The aim is to find, among 13 crystals that contain indium, a crystal whose band gap comes to 1.881 eV within 0.060 eV. The band gap of one candidate at a time is calculated with PBE in CP2K 2026.2. The crystal structures used here had already been relaxed with PBEsol before these calculations were run. The known mean atomic masses of the candidates are given in the table that follows.

```
candidate          mean atomic mass (u)
Al5InN6 (P3m1)                       28
GaIn5N6 (P3m1)                       61
InAgO2 (P6_3/mmc)                    64
ScGa2InN4 (Imma)                     44
AlIn4Sb2P3 (R3m)                     82
AlIn2SbN2 (Pm)                       68
InBN2 (R3m)                          38
YIn2BiO6 (P-3m1)                     62
Al3InN4 (Pm-3m)                      31
In4Te (P-42_1c)                     117
InCuO (P-42m)                        65
YGaInN3 (C2/m)                       53
ZnInCdPt (P4mm)                     122
```

Among crystals that contain indium, earlier results indicate that a higher mean atomic mass mostly goes with a smaller band gap, so the search was steered by the mean atomic mass of each candidate.

For AlIn2SbN2, the first crystal tried, the result is 0.000 eV. That result is too low, so the next candidate is a crystal with a lower mean atomic mass: Al3InN4, whose mean atomic mass is 31 u. It gives 1.923 eV. With this the search ended, since this crystal meets the target of 1.881 eV, after two runs in total.